Calculations with PBEsol in ABINIT 10.8.3 are used to find the pressure at which the change in volume per atom of SiC (Pnnm) comes to -1.9 %, within 0.2 %. Only the settings 4, 8, 12 and 16 GPa are available for runs.

The result of the first run, at 8 GPa, is -3.5 %. This is too low. With only one run, the direction is not yet known, so a second run is made at 12 GPa. It gives -5.1 %. Drawing a straight line through the two latest points puts the target at roughly 4.0 GPa. At 4 GPa, the nearest available setting, the result is -1.8 %. This is within the tolerance of the target, so the search ends after three runs.